## Finding the biaxial strain in the (0001) plane that gives KNbO3 (R3m) a chosen minimum optical phonon frequency

Using PBE in VASP, we search for the biaxial strain in the (0001) plane that gives KNbO3 (R3m) a minimum optical phonon frequency of 166.4 cm⁻¹, within 0.8 cm⁻¹. The choice is limited to -0.8, 0, +0.8 and +1.6 %, because runs were possible only at these settings.

A first run at 0 % results in 173.7 cm⁻¹. Too high so far, and with only one run the direction is not known. A second run at −0.8 % gives 173.9 cm⁻¹.

The direction was wrong. A run on the other side, at +0.8 %, gives 166.3 cm⁻¹. The difference from the target is within the tolerance, and the search was complete after three runs.